## Selecting a candidate by minimum direct gap from crystals of two elements

Target: a minimum direct gap of 3.90 eV, within 0.10 eV, among 11 crystals of two elements. Each candidate is calculated in turn with LAK in VASP 6.6.1. Before these calculations, all structures were relaxed using r2SCAN. Each candidate's mean atomic mass is available beforehand, as listed here.

| candidate | structure | mean atomic mass (u) |
|---|---|---|
| GeO2 | P6_3/mmc | 35 |
| BaC2 | I4/mmm | 54 |
| InSe | I4/mcm | 97 |
| FeB2 | Pnma | 26 |
| Ta2S5 | C2/m | 75 |
| TiO2 | P6_222 | 27 |
| BiO2 | C2/c | 80 |
| CaC2 | I4/mmm | 21 |
| SiO2 | rutile | 20 |
| GeTe | R3m | 100 |
| Sn3N4 | Fd-3m | 59 |

Earlier results for crystals of two elements show that those with a higher mean atomic mass mostly have a smaller minimum direct gap. This guides the choice of candidates.

First up is BiO2, at 1.82 eV.

Since the result falls short, BaC2 is chosen for its lower mean atomic mass of 54 u. Result: 2.68 eV.

That is too low, so a crystal with a lower mean atomic mass is next: GeO2, with a mean atomic mass of 35 u. It gives 3.96 eV.

Since this crystal fits, the search stops after three runs.